The aim was to find the strain along [0001] under uniaxial stress at which the mean nearest-neighbour distance of CoCu2Pd3Sn6 (P-3m1) reached 2.5933 Å, within 0.0020 Å. Calculations with PBEsol in the unnamed code were used. Runs were possible only at -3, -2, -1 and 0 %.

The search started at 0 %, which gave 2.6126 Å.

The value so far was too high. Since stretching a crystal usually moves its atoms apart, the next run used −1 %, which gave 2.6030 Å.

A straight line through the two latest runs gave about −2.0 % for the target, so the next run was at −2 %, the closest available. It gave 2.5930 Å.

As this lay within the tolerance, the search stopped here, having used three runs.